### Among crystals of space group Pm-3m that contain boron, one crystal with the wanted Young's modulus

Among 13 crystals of space group Pm-3m that contain boron, the search is for a crystal with a Young's modulus of 332 GPa, allowing 10 GPa. Each candidate's Young's modulus is computed in turn with PET-OMat-S in UPET 0.3.1. Previous calculations have established the formation energy of all the candidates, which are summarised in the table below.

| candidate | formation energy (eV/atom) |
|---|---|
| CaB6 | −0.4013 |
| YAg3B | 0.1065 |
| Sc3InB | −0.3942 |
| La3InB | −0.1760 |
| TiTa3B4 | −0.6254 |
| TaNb3B4 | −0.6193 |
| Sc3SnB | −0.6101 |
| Ta3NbB4 | −0.6573 |
| NdB6 | −0.4689 |
| AlFe3B | −0.1467 |
| YRh3B | −0.7878 |
| BaB6 | −0.3975 |
| YB6 | −0.3982 |

Among crystals of space group Pm-3m that contain boron, previous calculations indicate that a higher formation energy usually goes with a lower Young's modulus. This trend informs which candidate to examine next. Calculated first, AlFe3B has a Young's modulus of 245 GPa. Since the value is too low, the next candidate should have a lower formation energy. Sc3InB, with −0.3942 eV/atom, gives 117 GPa. Contrary to expectation, Sc3InB lies further from the target. The formation energy alone does not decide the outcome, and the search goes on. With the value below the target, Ta3NbB4 is chosen for its lower formation energy of −0.6573 eV/atom. Its result is 369 GPa. The target should lie near a formation energy of −0.6187 eV/atom, by a straight line through the last two results. TaNb3B4 has −0.6193 eV/atom, the nearest value left. The calculation gives 331 GPa. With this value close to 332 GPa, the search has found its crystal after four runs.